Calculations with PET-MAD-S 1.6 in UPET are made for one candidate at a time to find which of 10 crystals of space group R3m has a longitudinal speed of sound of 3.382 km/s to within 0.100 km/s.

Values of mean atomic mass, available for all candidates, are given in the following table.

\begin{tabular}{lr}
\hline
candidate & mean atomic mass (u) \\
\hline
TiNbGeC & 56.4 \\
TaMoC2 & 75.2 \\
Hf4SeS7 & 84.8 \\
SrHfBiSb & 149.2 \\
Re3WTe4S4 & 115.1 \\
Al5As4P & 46.6 \\
AlB3As2P2 & 33.9 \\
Sn4Te3SeS4 & 88.7 \\
In2SbAs & 106.6 \\
Pt4Te3SeS4 & 114.2 \\
\hline
\end{tabular}

Guiding rule, from earlier results for crystals of space group R3m: the mean atomic mass and the longitudinal speed of sound mostly move in opposite directions, so a higher mean atomic mass points to a lower longitudinal speed of sound.

1. Starting with TaMoC2, the calculated longitudinal speed of sound is 5.463 km/s.
2. Above target. The next candidate, Re3WTe4S4, has a higher mean atomic mass of 115.1 u and returns 3.688 km/s.
3. Since the result is above target, SrHfBiSb is chosen for its higher mean atomic mass of 149.2 u. It gives 3.432 km/s.

That matches the target of 3.382 km/s, so this crystal is the one sought. The search is complete after three runs.